Pressure required for a target density in BaNaTiBiO6 (F-43m)

At which pressure does the density of BaNaTiBiO6 (F-43m) come to 6.874 g/cm³, to within 0.020 g/cm³? Calculations with r2SCAN in the unnamed code are used to find out. Only the settings 0, 3, 6 and 12 GPa can be run.

The search starts at 0 GPa, with a result of 6.424 g/cm³. So far the value is too low. It is known that pressure raises the density. The next setting is therefore 6 GPa, which gives 6.658 g/cm³. A straight line through the last two runs reaches the target at about 11.5 GPa. The nearest available setting is 12 GPa, which gives 6.867 g/cm³. This meets the target of 6.874 g/cm³ within the tolerance, and the search stops here.

The following table lists all runs in chronological order.

| pressure (GPa) | density (g/cm³) |
|---|---|
| 0 | 6.424 |
| 6 | 6.658 |
| 12 | 6.867 |